## Search over share of Se replaced by S for a target mean nearest-neighbour distance in BaSe2 (C2/c)

Objective: a mean nearest-neighbour distance of 2.5833 Å ± 0.0100 Å for BaSe2 (C2/c), reached by adjusting the share of Se replaced by S. Method: WC, run in SIESTA. The available settings are limited to 0, 25, 62.5, 87.5 and 100 %, and no runs are possible in between.

The initial calculation is made at 100 % and returns 2.4791 Å.

With 62.5 %, the next run gives 2.5821 Å. This follows from the first run, which used the outermost setting and returned a value that was too low, so only one side of the range was left to search.

The search ends here, since the result is close enough to the target. Total: two runs.